Among 9 crystals of space group Pm, one is sought whose band gap equals 0.66 eV to within 0.06 eV. Candidates are calculated one by one with PBEsol in GPAW. Relaxation of the structures was done separately, with r2SCAN, before the present calculations. The mean atomic mass of each candidate is already known and is listed below.

```json
[
  {"candidate": "Ga5Tl3C6", "mean atomic mass (u)": 73.8},
  {"candidate": "HfTiSiGe", "mean atomic mass (u)": 81.8},
  {"candidate": "Al3InP4", "mean atomic mass (u)": 40.0},
  {"candidate": "Al3Ga5C6", "mean atomic mass (u)": 35.8},
  {"candidate": "Al3InAs4", "mean atomic mass (u)": 61.9},
  {"candidate": "TaWMo2As2P2", "mean atomic mass (u)": 96.1},
  {"candidate": "Zn4TeSeS2", "mean atomic mass (u)": 66.5},
  {"candidate": "Al3InN4", "mean atomic mass (u)": 31.5},
  {"candidate": "Si3Ge3Sn2", "mean atomic mass (u)": 67.4}
]
```

In earlier results for crystals of space group Pm, the mean atomic mass and the band gap mostly move in opposite directions: a higher mean atomic mass comes with a smaller band gap. The search uses this. HfTiSiGe is calculated first and gives a band gap of 0.00 eV. The value lies below the target. Next comes Al3InAs4, which has a lower mean atomic mass, namely 61.9 u, and gives 1.12 eV. The last two results, taken on a straight line, point to a mean atomic mass near 70.1 u. The next candidate is therefore Si3Ge3Sn2, at 67.4 u, which gives 0.00 eV. A linear estimate places the target at a mean atomic mass of about 64.2 u. Among those not yet calculated, Zn4TeSeS2 comes closest with 66.5 u. It yields 0.64 eV. The result matches the target of 0.66 eV within the tolerance. This crystal is the one looked for.